Target maximum zone-centre phonon frequency without LO shift for SrO (rock salt): a search over pressure

Question: what pressure gives SrO (rock salt) a maximum zone-centre phonon frequency without LO shift of 268.0 cm⁻¹, within 3.0 cm⁻¹? The runs below use PBEsol as implemented in VASP. Runs are available at 0, 3, 6, 9 and 12 GPa and at no other settings.

Run one, at 9 GPa: 254.8 cm⁻¹. The value is below the target. To find the direction, I run a second point at 6 GPa, which gives 240.5 cm⁻¹. A linear estimate from the two latest runs gives about 11.8 GPa. The closest setting I can use is 12 GPa. It gives 267.6 cm⁻¹. This meets the target within the tolerance, which ends the search after three runs.

Table of runs, in order of execution:

```
pressure (GPa)  max. phonon at Γ, no LO shift (cm⁻¹)
9                                              254.8
6                                              240.5
12                                             267.6
```